At which strain along [100] under uniaxial stress does SiGeN2O (Cm) reach a volume per atom of 12.989 Å³, within 0.009 Å³? I worked this out with PBEsol calculations in GPAW. Only 0, +0.5, +1 and +1.5 % are available as settings for these runs.

The first run, at +0.5 %, gave 12.967 Å³.
With the current value too low, and given that stretching a crystal usually gives it more volume, the sensible next step was +1.5 %. It produced 13.049 Å³.
From a linear estimate through the last two runs, the target should be at about +0.77 %. At +1 %, the nearest available setting, the result was 13.010 Å³.
Neither of the adjacent settings +0.5 % and +1 % gets within the tolerance, although 12.989 Å³ lies between what they give. The best of them is +1 %, with 13.010 Å³. By linear interpolation the target would be reached at about +0.76 %, which is not one of the available settings.